In this example, the biaxial strain in the (001) plane is sought at which the minimum direct gap of MgF2 (rutile) reaches 6.89 eV, within 0.01 eV. The question is answered by calculations with LDA in SIESTA. Calculations can be run only at the following settings: -2, -1, 0, +1 and +2 %.

First, the calculation is run at +2 %, giving 6.68 eV. A value that is too low was found at the first setting, which lies at the edge of the available range. All remaining candidates are on one side of it. +1 % is therefore chosen, and the result is 6.75 eV. If a straight line is drawn through the last two results, the target is reached at about -1.0 %. The run is made at the nearest available setting, -1 %, and gives 6.89 eV. This meets the target: at -1 %, a value of 6.89 eV is obtained.